We look for an effective electron mass of 2.015 mₑ, within 0.060 mₑ, among 8 crystals that contain lithium. The effective electron mass is calculated with RPBE in SIESTA, one candidate at a time.

Here is the minimum direct gap of each candidate, as found in earlier calculations.

```
candidate   structure  minimum direct gap (eV)
LiYZrHfO6         I-4                     3.94
Na3Li3As2        P3m1                     0.60
LiZrHfBiO6        I-4                     2.09
Na3Li3Sb2        P3m1                     0.85
LiPtClO6         P312                     0.76
LiPdClO6         P312                     1.24
Li2CO3           C2/m                     4.64
Na3Li3P2         P3m1                     1.01
```

Among crystals that contain lithium, a larger minimum direct gap mostly goes with a larger effective electron mass, according to earlier results. That helps us pick the next candidate.

1. First candidate: LiYZrHfO6. Its effective electron mass is 1.260 mₑ.
2. We are below the target. So we look for a larger minimum direct gap. Li2CO3, at 4.64 eV, gives 2.041 mₑ.

The search is over after two runs: this crystal is the one we were looking for.